The minimum direct gap of 11 crystals that contain selenium is calculated one by one with TPSS in VASP 6.6.1 until one comes within 0.050 eV of 1.514 eV. The calculations start from structures that had been relaxed beforehand with r2SCAN.

The candidates are listed below together with their known mean atomic masses.

| candidate | structure | mean atomic mass (u) |
|---|---|---|
| Cd4Te3Se | Cm | 113.9 |
| Cd5Te4Se | Imm2 | 115.1 |
| Ag3AsSe3 | R3c | 90.8 |
| ZnSe | zinc blende | 72.2 |
| Li2ZrSeO6 | R3 | 28.0 |
| Cd5Te4Se | I-4m2 | 115.1 |
| Ga2HgSe4 | I-4 | 93.7 |
| MgZnCd2Se4 | Cm | 78.8 |
| MgAg2SnSe4 | I-42m | 84.3 |
| Pb5Se2S3 | Immm | 129.0 |
| LaSeF | P6_3/mmc | 79.0 |

Since earlier results for crystals that contain selenium show that those with a higher mean atomic mass mostly have a smaller minimum direct gap, the mean atomic mass of each candidate offered a guide to where its minimum direct gap would lie.

1. Ga2HgSe4 is calculated first. Its minimum direct gap is 1.115 eV.
2. With the value too low, a candidate with a lower mean atomic mass follows. MgZnCd2Se4, whose mean atomic mass is 78.8 u, gives 1.253 eV.
3. The result is too low. Turning to a lower mean atomic mass, the next candidate is ZnSe (72.2 u), which gives 1.497 eV.

With this, the search has found the crystal it was looking for after three runs.